Search over biaxial strain in the (0001) plane for a target volume per atom in AlGa2InSe6 (R3)

We want to know the biaxial strain in the (0001) plane at which AlGa2InSe6 (R3) has a volume per atom of 22.748 Å³, to within 0.030 Å³. The runs below were done with PET-MAD-S 1.6 in UPET. Results can be looked up for the settings 0, +0.8, +1.6 and +2.4 %, but not for any intermediate setting.

The search begins with a run at +2.4 %. The result is 22.950 Å³. We know that stretching a crystal usually gives it more volume. With the value too high, the next run uses +0.8 % and gives 22.509 Å³.

The last two runs, joined by a straight line, point to about +1.67 %. The nearest available setting is +1.6 %. It gives 22.730 Å³. This is within the tolerance, so the search stops here.